# Setting the maximum zone-centre phonon frequency without LO shift of BaMoO3 (cubic perovskite) through the choice of pressure

At which pressure does the maximum zone-centre phonon frequency without LO shift of BaMoO3 (cubic perovskite) reach 535.78 cm⁻¹, within 2.00 cm⁻¹? r2SCAN calculations in VASP answer this. Calculations are limited to the settings 0, 2, 4 and 6 GPa.

We start at 2 GPa and obtain 551.72 cm⁻¹. The value is too high, and with only one run the direction is open, so a second run is made at 0 GPa. Result: 536.40 cm⁻¹. The result is close enough to 535.78 cm⁻¹, and the search ends here.